This section identifies which of 11 films that contain arsenic has a work function of 3.99 eV, within 0.02 eV. We calculated candidates one by one with PBEsol in VASP.

The table below lists the mean nearest-neighbour distance of each candidate from earlier calculations.

| candidate | crystal structure | film | mean nearest-neighbour distance (Å) |
|---|---|---|---|
| AlInSbAs(11-20) | R3m | 7.8 Å | 2.6460 |
| SrPdPtAs2(110) | P4/nmm | 4.4 Å | 2.5907 |
| LiRh2As(110) | Heusler | 10.3 Å | 2.4882 |
| GaIn2Sb2As(010) | Imm2 | 19.9 Å | 2.6185 |
| BSi2As(110) | I-42d | 9.0 Å | 2.0565 |
| EuRh2As2(100) | I4/mmm | 4.0 Å | 2.4797 |
| In2WMoAs2(100) | C2/m | 4.7 Å | 2.7342 |
| ZrCuSiAs(100) | P4/nmm | 7.3 Å | 2.4809 |
| Pd2As(10-10) | P-62m | 11.6 Å | 2.4720 |
| Y2Al3SbAs(001) | – | 14 Å, Sb at the surface | 2.7857 |
| NbSiAs(100) | P4/nmm | 10.4 Å | 2.5645 |

Earlier results for films that contain arsenic show that those with a larger mean nearest-neighbour distance mostly have a smaller work function. We used this to guide the choice.

1. The first calculation, for EuRh2As2(100), gives 4.55 eV.
2. The value is too high. The next candidate, Y2Al3SbAs(001), has a larger mean nearest-neighbour distance of 2.7857 Å and gives 4.00 eV.

The result lies within the tolerance. This crystal is the one sought for a target of 3.99 eV, found after two runs.